Finding the strain along [010] under uniaxial stress that gives AlGa2InP2N2 (P2) a target volume per atom

The target is a volume per atom of 16.272 Å³ for AlGa2InP2N2 (P2), within 0.010 Å³. We calculate with PBEsol in VASP to locate the strain along [010] under uniaxial stress that gives it. Runs are available at -2, -1, 0, +1 and +2 % and at no other setting.

A first calculation at -2 % gives 16.176 Å³. The value so far is too low. Since stretching a crystal usually gives it more volume, the search moves to -1 %, which gives 16.224 Å³. The last two runs define a straight line that hits the target at about 0.0 %. We calculate at the nearest available setting, 0 %, which gives 16.272 Å³. The result lies within the tolerance, which ends the search after three runs.